We search 14 crystals that contain beryllium for a Young's modulus of 107.4 GPa within 3.0 GPa. The Young's modulus of each candidate is calculated separately with PET-MAD-S 1.6 in UPET. Previous calculations give the volume per atom of all candidates. They are shown in the following table.

```
candidate           volume per atom (Å³)
BeInN (Cmce)                        13.7
LiBeSb (P6_3/mmc)                   19.7
Li2Be2SbAs (P-6m2)                  17.7
Zn3Be2Te4Se (Imm2)                  24.9
Be3Cd4Te6Se (Cm)                    28.3
Zn3Be2Te3SeS (Pm)                   23.2
MgBeHg2Te4 (P3m1)                   31.8
Be4CdSe4S (Imm2)                    18.6
BePbAs2 (R3m)                       23.8
Be3Cd4Te6Se (R3m)                   28.7
Be2Cd4Te5Se (Pmm2)                  29.6
BeCd2HgTe4 (Pm)                     31.6
Mg2BeCd4Se7 (R3m)                   26.4
BeAu (P2_13)                        13.0
```

Earlier results for crystals that contain beryllium show that those with a larger volume per atom mostly have a lower Young's modulus. This guides the choice among the candidates.

The first calculation, for BeAu, gives 142.3 GPa. Since the value is too high, LiBeSb is taken next for its larger volume per atom of 19.7 Å³. The result is 63.7 GPa. From a straight line through the last two results, the target lies at a volume per atom of about 16.0 Å³. The next candidate is Li2Be2SbAs, with 17.7 Å³. Its result is 72.3 GPa. Too low a result calls for a smaller volume per atom. The candidate BeInN, at 13.7 Å³, gives 107.9 GPa. This crystal is the one that was sought. Its value matches the target of 107.4 GPa within the tolerance.